## KAgMo2C2 (P-6m2): strain along [0001] under uniaxial stress required for a given density

Problem: at which strain along [0001] under uniaxial stress does the density of KAgMo2C2 (P-6m2) reach 6.11 g/cm³, within 0.01 g/cm³? Calculations with RPBE in SIESTA 5.4.2 answer this. Only the following settings are available for calculation: -1.5, -0.75, 0, +0.75 and +1.5 %.

Starting at 0 % gives 6.17 g/cm³. The last result is too high, and stretching a crystal usually lowers its density. Accordingly, +0.75 % is tried next. It yields 6.15 g/cm³.

The linear estimate from the last two runs is about +2.25 %. The next run is at the nearest setting, +1.5 %, and gives 6.12 g/cm³. The tolerance is met, so no further run is needed.